Calculations with PBE in VASP 6.6.1 are used to search 9 crystals of space group P6_322 for one whose density comes to 6.912 g/cm³, allowing a deviation of 0.200 g/cm³, with one candidate calculated at a time. For all candidates the mean atomic mass is known in advance, as the following table shows.

| candidate | mean atomic mass (u) |
|---|---|
| Cu5W | 83.60 |
| Ni3P | 51.76 |
| Al5Mo | 38.48 |
| SiO2 | 20.03 |
| Zr3O | 72.42 |
| CrAl5 | 31.15 |
| CO2 | 14.67 |
| Zr3S | 76.43 |
| Zr3Se | 88.16 |

The choice of candidates is guided by earlier results for crystals of space group P6_322, in which the density is mostly higher where the mean atomic mass is higher.

The first candidate is CO2, and its density is calculated to be 2.719 g/cm³. Since this is too low, a crystal with a higher mean atomic mass is taken next: Ni3P, with a mean atomic mass of 51.76 u, which gives 6.902 g/cm³. This crystal is therefore the one that was sought, and the search ends here.